**Finding the pressure that gives TaPb2BiO6 (P4/mmm) a chosen lattice parameter a**

Using VASP 6.6.1 with PBEsol, we search for the pressure at which the lattice parameter a of TaPb2BiO6 (P4/mmm) equals 4.1711 Å within 0.0040 Å. The runs are restricted to 0, 2, 4, 6 and 8 GPa, and no other settings can be used.

The first run, at 0 GPa, gives 4.2118 Å.

The value so far is too high. Since pressure usually shortens the lattice parameters, the next setting should be 4 GPa, which gives 4.1713 Å.

The target of 4.1711 Å is met within the tolerance, and the search ends here.